**Looking through crystals of space group P3m1 that contain germanium for a given density of states near the Fermi level**

Among 15 crystals of space group P3m1 that contain germanium, we want the one that reaches a density of states near the Fermi level of 0.76 states/eV per atom, within 0.03 states/eV per atom. We compute the density of states near the Fermi level with PBEsol in GPAW, one crystal after another. Earlier calculations tell us the volume per atom of all the candidates. Let us write them down.

<table>
<tr><th>candidate</th><th>volume per atom (Å³)</th></tr>
<tr><td>SiGe3Sn4</td><td>28.139</td></tr>
<tr><td>TiGeSnC</td><td>18.169</td></tr>
<tr><td>Ge5Sn</td><td>24.837</td></tr>
<tr><td>NbSiGeC</td><td>16.143</td></tr>
<tr><td>MgGeSb2</td><td>31.326</td></tr>
<tr><td>Co2Ni2SiGe</td><td>10.904</td></tr>
<tr><td>GeSnC</td><td>17.969</td></tr>
<tr><td>NaMgGa2Ge2</td><td>19.319</td></tr>
<tr><td>NiRu2SiGe2</td><td>12.948</td></tr>
<tr><td>TaNbGe</td><td>17.765</td></tr>
<tr><td>Ti4Ge2SnC3</td><td>16.244</td></tr>
<tr><td>GePb3C2</td><td>21.879</td></tr>
<tr><td>Al2Ga5Ge</td><td>21.952</td></tr>
<tr><td>CoNiRuGe6</td><td>15.470</td></tr>
<tr><td>NbCrGe</td><td>15.344</td></tr>
</table>

If we look at earlier results for crystals of space group P3m1 that contain germanium, a larger volume per atom mostly comes with a lower density of states near the Fermi level. We choose the next candidate with that in mind. First up is GePb3C2. It comes out at 0.22 states/eV per atom. The result is below the target, so we go for a smaller volume per atom. With Co2Ni2SiGe, at 10.904 Å³, we get 0.76 states/eV per atom. This crystal meets 0.76 states/eV per atom, and we need to look no further.